My target is a pressure of 0 GPa for TiCo (CsCl type), with a tolerance of 1 GPa. I vary the volume per atom and calculate each setting with PBE in VASP. I have set up calculations at 12.422, 12.858, 13.121 and 13.383 Å³ only. Settings between these values are not possible.

I started at 13.383 Å³, which gives −4 GPa. The value so far was too low. Since a smaller volume means a higher pressure, I moved to 12.858 Å³, on the side this points to, and obtained 3 GPa. From a straight line through the two most recent points, the target should be near 13.08 Å³. Running at 13.121 Å³, the closest available setting, gives 0 GPa. With that, the target of 0 GPa is met within the tolerance, after three runs in total.